Finding the right biaxial strain in the (11-20) plane for a target minimum direct gap in AlGaBAs3 (P3m1)

My question here is simple: what biaxial strain in the (11-20) plane brings the minimum direct gap of AlGaBAs3 (P3m1) to 0.32 eV, give or take 0.02 eV? To find out, I ran r2SCAN calculations in GPAW 26.7.0. The atomic positions and cells had been relaxed with PBEsol before I ran these calculations. I could only run the calculations at 0, +1, +2 and +3 %, so the answer has to come from those settings.

My first run, at 0 %, gives 0.51 eV. At the edge of the available range, the first setting gives a value above the target. The search is thus restricted to one side. Setting +2 % is tried next and yields 0.32 eV. That result lies within the tolerance, so two runs were all it took.